Setting the pressure to hit a target density of states at the Fermi level for Sr2NiIrO6 (I4/m)

The density of states at the Fermi level of Sr2NiIrO6 (I4/m) should come to 0.58 states/eV per atom, within 0.02 states/eV per atom. I searched for the pressure that does this, using optB88-vdW in VASP 6.6.1. The structures were relaxed with PBE before these calculations. Keep in mind that the settings are limited to 0, 4, 8, 12 and 16 GPa.

First I tried 0 GPa. The result was 0.24 states/eV per atom. My first run was at an end of the range. The value came out too low. That leaves settings on one side only, so I moved to 4 GPa. It gives 0.26 states/eV per atom. The value moved the right way but didn't get there. So I pushed on to 12 GPa, which gave 0.46 states/eV per atom. A linear estimate from the last two runs puts the target near 16.8 GPa. I used 16 GPa, the closest setting available. The result was 0.59 states/eV per atom. This lies within the tolerance of the target. The search took four runs.